The goal is the biaxial strain in the (001) plane at which NbBi (I4_1md) has an in-plane stress of 1.932 GPa, to within 0.400 GPa. Each run uses PET-MAD-S 1.6 in UPET 0.3.1. Runs are possible only at -1.6, -0.8, +0.8 and +1.6 %.

Start at +1.6 %. This gives 3.722 GPa. The result is too high, and more stretching needs more tensile stress. So +0.8 % is the next setting. It yields 1.897 GPa. The target is 1.932 GPa, and this result lies within the tolerance. We stop here. The exact value 1.932 GPa would fall at roughly +0.815 %, by interpolation between runs.